The biaxial strain in the (001) plane that brings the density of AlGa2As2N (I-4m2) to 4.89 g/cm³ ± 0.01 g/cm³ is sought, using PBEsol in Quantum ESPRESSO 7.5. The answer must come from runs at -1, 0, +1 and +2 %, since these are the only settings that can be computed.

The first run, at 0 %, gives 4.98 g/cm³. The current value is too high, and stretching a crystal usually lowers its density. The search therefore moves to +2 %. The result there is 4.89 g/cm³. The result lies within the tolerance, and no further runs are needed.